# Finding the pressure at which CoCuSi4 (R-3m) reaches a target density

Using GPAW 26.7.0 with PBEsol, we search for the pressure that gives CoCuSi4 (R-3m) a density of 5.073 g/cm³, accepting any result within 0.010 g/cm³ of this value. The setup permits computations at 0, 2, 4 and 8 GPa, and no further settings are included in the series.

The first run, at 0 GPa, gives 4.833 g/cm³. As the current result is too low and pressure raises the density, the search continues on the side this indicates, with 4 GPa. That run gives 4.958 g/cm³. Drawing a straight line through the two most recent results, we estimate that the target is reached near 7.7 GPa. We therefore run at 8 GPa, the closest available setting, and obtain 5.074 g/cm³. Since this falls inside the tolerance, the search ends, after three runs in total.